Searching crystals that contain oxygen for a target volume per atom

Calculations with RPBE in Quantum ESPRESSO, made for one candidate at a time, are to find which of 10 crystals that contain oxygen has a volume per atom of 14.737 Å³, within 0.300 Å³.

The mean atomic mass of each candidate is already known and is listed below.

```
candidate	mean atomic mass (u)
TiSnPb2O6 (P4/mmm)	68
Bi2O3 (P-3m1)	93
Sc2CdO4 (spinel)	38
Sb2O3 (P-3m1)	58
Y2TeO2 (I4/mmm)	67
YScAl2O6 (R32)	28
CdO (rock salt)	64
SrSnO3 (cubic perovskite)	51
SrZrO3 (cubic perovskite)	45
La2TeO2 (I4/mmm)	87
```

Earlier results for crystals that contain oxygen show that those with a higher mean atomic mass mostly have a larger volume per atom. This relation guides the choice among the candidates.

First, Y2TeO2 is calculated. Its volume per atom comes out as 19.946 Å³. The value exceeds the target, so the search moves to a lower mean atomic mass, taking Sc2CdO4 (38 u). Its result is 13.672 Å³. A straight line through the last two results puts the target at a mean atomic mass of about 43 u. Among the crystals left, SrZrO3 comes nearest, with 45 u, and it gives 14.799 Å³. The value matches 14.737 Å³ within the tolerance, so this is the crystal sought.